The question considered is which strain along [100] under uniaxial stress brings the density of MoPb2O5 (C2/m) to 6.92 g/cm³, with a tolerance of 0.01 g/cm³. It is answered by PET-MAD-S 1.6 calculations in UPET. Calculations are available only at the following settings: 0, +1, +2 and +3 %.

A first calculation at 0 % gives 7.01 g/cm³. As stretching a crystal usually lowers its density, and the value obtained so far was too high, the search continued with +2 %. The result was 6.95 g/cm³. On a straight line through the last two results, the target lies at approximately +3.0 %. At +3 %, the closest available setting, the value is 6.92 g/cm³. The search therefore ends, having required three runs in total.